Finding the biaxial strain in the (001) plane that gives Zr2Hf2Si3Ge (Pm) the wanted mean nearest-neighbour distance

Goal: find the biaxial strain in the (001) plane at which the mean nearest-neighbour distance of Zr2Hf2Si3Ge (Pm) is 2.62 Å, give or take 0.01 Å. The calculations are done with PBEsol in VASP 6.6.1. Runs can only be done at the following settings: -2.4, -1.2, 0, +1.2 and +2.4 %.

The first result, at 0 %, is 2.58 Å. The value so far is too low. Since stretching a crystal usually moves its atoms apart, the next setting to try is +2.4 %, and it gives 2.62 Å. With that, the result is inside the tolerance and no further runs are needed.